## Screening crystals that contain indium for a target transverse speed of sound

Here the candidates are 12 crystals that contain indium, and the target is a transverse speed of sound of 3.192 km/s within 0.080 km/s. We compute it with PET-OMat-S in UPET for one crystal at a time.

Before starting, it helps to collect what earlier calculations tell us about the volume per atom of each candidate:

\begin{tabular}{lrr}
\hline
candidate & structure & volume per atom (Å³) \\
\hline
AlIn4As2P3 & R3m & 26.46 \\
Al3In5Sb6P2 & Pm & 31.21 \\
AlIn2Sb2N & P3m1 & 26.74 \\
Ga3InP4 & P-43m & 22.21 \\
InFe3C & Pm-3m & 11.42 \\
Y2Sc2InN5 & R-3m & 13.08 \\
YScIn2N4 & C2 & 13.13 \\
In2BSb2As & P3m1 & 27.81 \\
MnAlInCo & Imma & 14.41 \\
Li4InH4 & I4/m & 10.64 \\
Al2GaIn2N5 & Imm2 & 12.84 \\
InN & zinc blende & 16.11 \\
\hline
\end{tabular}

In earlier work on crystals that contain indium, crystals with a larger volume per atom mostly had a lower transverse speed of sound. We rely on this trend, within crystals that contain indium, to pick the next candidate.

1. Our first candidate, Y2Sc2InN5, gives 4.348 km/s.
2. The value exceeds the target, so Ga3InP4, with a larger volume per atom of 22.21 Å³, comes next and gives 3.152 km/s.

That makes it the crystal we set out to find.